Problem: at which strain along [001] under uniaxial stress does the density of CuAg (P2_1/m) reach 9.458 g/cm³, to within 0.004 g/cm³? We answer this with MACE-MPA-0 calculations in MACE. Keep in mind that calculations are available only at -1.5, -0.75, 0, +0.75 and +1.5 %, so the answer has to be one of these settings.

At +1.5 %, the first calculation yields 9.372 g/cm³.

So far the result is too low. Recall that stretching a crystal usually lowers its density. Following that, we try +0.75 % next and obtain 9.392 g/cm³.

The linear estimate through the last two runs is about −1.73 %. At −1.5 %, the nearest setting available, the result is 9.456 g/cm³.

The result lies within the tolerance, and we are done.

Below, the runs described above are listed in the order in which they were carried out.

| strain (%) | density (g/cm³) |
|---|---|
| 1.5 | 9.372 |
| 0.75 | 9.392 |
| −1.5 | 9.456 |